This section describes a search: at which pressure does the change in volume per atom of Ba2ZrTiO6 (P4/mmm) come to −2.3 %, within 0.3 %? The calculations were done with PBEsol+D3(BJ), using the unnamed plane-wave code. Keep in mind that calculations can be run only at 4, 8, 12 and 16 GPa, so the answer has to be one of these settings.

The search begins at 12 GPa, with a result of −5.7 %. The result lies below the target, but a single run says nothing about the direction. A second run at 16 GPa gives −7.3 %.

The last two points, joined by a straight line, suggest about 3.5 GPa. We take the nearest available setting, 4 GPa, which gives −2.1 %. The result lies within the tolerance, which completes the search after three runs.